## Setting the band gap of KF (rock salt) by biaxial strain in the (001) plane

Using ABINIT at the PBE level, we searched for the biaxial strain in the (001) plane giving KF (rock salt) a band gap of 5.97 eV, within 0.02 eV. Relaxation of the structures had been done with PBEsol ahead of these runs. Only -1.5, 0, +1.5 and +3 % can be used as settings for the runs.

Starting at 0 %, we obtain 6.27 eV. The value is above the target. With only one point the direction is unclear, so a second run at −1.5 % was made, giving 6.39 eV.

The last two points, joined by a straight line, meet the target at about +3.7 %. We used +3 %, the nearest setting, which gives 5.98 eV. That is within the tolerance of the target, so the search stops here.